The aim was to find which of 14 crystals that contain cadmium had a mean nearest-neighbour distance of 2.03 Å, within 0.03 Å. The mean nearest-neighbour distance was calculated for one candidate at a time with PBEsol in VASP 6.6.1.

Known values of mean atomic mass for the candidates are listed below.

```
candidate   structure  mean atomic mass (u)
MgZnCd2Te4         Cm                103.11
Y2CdSe4        spinel                 86.59
MgZnCd2O4        Pmma                 47.31
CdSiSb2         I-42d                 96.00
MgCdTeSe         P3m1                 85.82
CdAu2SnSe4      I-42m                117.62
MgCdSe2          P3m1                 73.66
MgCd3Te4           Cc                108.99
Cd3HgS4         Pm-3m                 83.26
ZnCdO2       I4_1/amd                 52.45
MgCd2S3          Immm                 57.55
VCdO3            Cmmm                 42.27
ZnCdHg2S4        Amm2                 88.40
Mg2ZnCdS4        P4mm                 44.33
```

Earlier results for crystals that contain cadmium showed that those with a higher mean atomic mass mostly had a larger mean nearest-neighbour distance. This guided the choice of candidates.

VCdO3 was taken as the first candidate. Its mean nearest-neighbour distance was 1.88 Å. The result was below the target, and the next candidate was chosen with a higher mean atomic mass. This was MgCd2S3 (57.55 u), which gave 2.65 Å. The straight line through the two latest results met the target at a mean atomic mass of about 45.25 u, and Mg2ZnCdS4, at 44.33 u, was the nearest candidate left. It gave 2.55 Å. The search ended without a match. Based on the results obtained and the rule that guided the search, the wanted crystal was expected to have a mean atomic mass between 42.27 u and 44.33 u, but none of the untried candidates fell in that range. The closest result was that of VCdO3, at 1.88 Å.